### Which of the crystals that contain titanium has the wanted formation energy?

Among 8 crystals that contain titanium, the one with a formation energy of -2.9076 eV/atom is to be found, to within 0.1000 eV/atom. The candidates are calculated one at a time in GPAW 26.7.0 with PBEsol. Earlier calculations have provided the mean nearest-neighbour distance of all candidates. They are collected in the following table.

\begin{tabular}{lrr}
\hline
candidate & structure & mean nearest-neighbour distance (Å) \\
\hline
ScTiCu2 & Pmm2 & 2.62 \\
SrCaTi2O6 & P4/mmm & 2.09 \\
Ti6SiSnB & P-6 & 2.50 \\
TiAl2W & P4/mmm & 2.73 \\
LiTi2S4 & spinel & 2.35 \\
YTiO3 & cubic perovskite & 2.08 \\
Ba2TiNbO6 & P4/mmm & 2.17 \\
TiMoSi4 & P2/c & 2.50 \\
\hline
\end{tabular}

Among crystals that contain titanium, a larger mean nearest-neighbour distance has mostly been found together with a higher formation energy in earlier results. The search is guided by this rule.

The search is started with SrCaTi2O6. Its formation energy comes out as -3.1987 eV/atom. A larger mean nearest-neighbour distance should bring the value up, so Ba2TiNbO6 is chosen, with 2.17 Å. Its result is -3.0885 eV/atom. A linear estimate from the last two results gives a mean nearest-neighbour distance of about 2.30 Å for the target. Among those left, LiTi2S4 is nearest with 2.35 Å. It gives -1.4159 eV/atom. Here a search is seen to end without a result. The guiding rule and the values obtained so far suggest that the wanted mean nearest-neighbour distance lies between 2.17 Å and 2.35 Å. However, no remaining candidate has a mean nearest-neighbour distance in this window, so no further run is made. The closest value, -3.0885 eV/atom, belongs to Ba2TiNbO6.